Here I try to find, out of 10 crystals of space group P3m1 that contain tin, one whose density is 5.35 g/cm³ within 0.06 g/cm³. Each candidate is calculated separately with r2SCAN in VASP 6.6.1.

The mean atomic mass of each candidate is already known and is listed below.

\begin{tabular}{lr}
\hline
candidate & mean atomic mass (u) \\
\hline
Si2Sn & 58 \\
GeSn2 & 103 \\
GeSn5 & 111 \\
AuPd2Sn2 & 129 \\
Sn5C & 101 \\
Sn2C & 83 \\
SiSn2 & 89 \\
Ge5Sn & 80 \\
SrGaSnH & 69 \\
BeSnSb2 & 93 \\
\hline
\end{tabular}

Among crystals of space group P3m1 that contain tin, those with a higher mean atomic mass have mostly shown a higher density in earlier results. I relied on this when selecting candidates. For Sn2C, the first candidate, I get 6.30 g/cm³. To bring the value down, I pick SrGaSnH, with a lower mean atomic mass (69 u), and get 5.20 g/cm³. To bring the value up, I pick Ge5Sn, with a higher mean atomic mass (80 u), and get 5.35 g/cm³. The search ends with Ge5Sn, which gives 5.35 g/cm³, after three runs.